We searched for the biaxial strain in the (10-10) plane at which ZnO (wurtzite) had a mean nearest-neighbour distance of 1.974 Å, allowing a deviation of 0.001 Å. All runs used PBEsol in Quantum ESPRESSO. We restricted ourselves to -0.8, 0, +0.8 and +1.6 %, because no calculations could be carried out at any other setting.

We started at 0 % and got 1.969 Å.

We were too low at this stage. Since stretching a crystal usually moves its atoms apart, we moved to +1.6 %, on the side that should correct this. That run gave 1.978 Å.

A linear estimate from the last two runs put the target near +0.89 %. We used +0.8 %, the closest setting we could take, and obtained 1.974 Å.

The value lay within the tolerance, and the search was complete after three runs.